The question was which pressure brings the density of CdF2 (fluorite) to 6.622 g/cm³, give or take 0.030 g/cm³. I answered it with PBEsol runs in VASP 6.6.1. We can only run it at 0, 3, 6, 9 and 12 GPa.

At 0 GPa, the result was 6.358 g/cm³. So far the value is too low. Since pressure raises the density, the next setting should be 3 GPa. It gives 6.524 g/cm³.

A straight line through the last two runs reaches the target at about 4.8 GPa. The nearest available setting is 6 GPa. It gave 6.675 g/cm³. 3 GPa and 6 GPa are neighbours among the settings. The target of 6.622 g/cm³ lies between their results, but neither is within the tolerance. The closest is 6 GPa, with 6.675 g/cm³. A straight line between the two reaches the target at about 4.9 GPa.